Calculations with PBE in FLEUR search 10 crystals with the rock-salt structure for a degree of spin polarisation near the Fermi level of 77 %, within 3 %. One candidate is calculated at a time. All structures were first relaxed with PBEsol. The values were then calculated on these structures.

For all candidates, the mean atomic mass is known in advance. The values are as follows.

| candidate | mean atomic mass (u) |
|---|---|
| CrP | 41.48 |
| MnAs | 64.93 |
| CrN | 33.00 |
| CeTe | 133.86 |
| TbSe | 118.95 |
| GdC | 84.63 |
| VSe | 64.96 |
| DyAs | 118.71 |
| TmN | 91.47 |
| GdAs | 116.09 |

Among crystals with the rock-salt structure, a higher mean atomic mass mostly goes with a higher degree of spin polarisation near the Fermi level, according to earlier results. The search made use of this.

GdAs is calculated first. Its degree of spin polarisation near the Fermi level comes out as 39 %.

This is too low. A crystal with a higher mean atomic mass is next. This is CeTe, with a mean atomic mass of 133.86 u. It gives 76 %.

This crystal is therefore the one sought.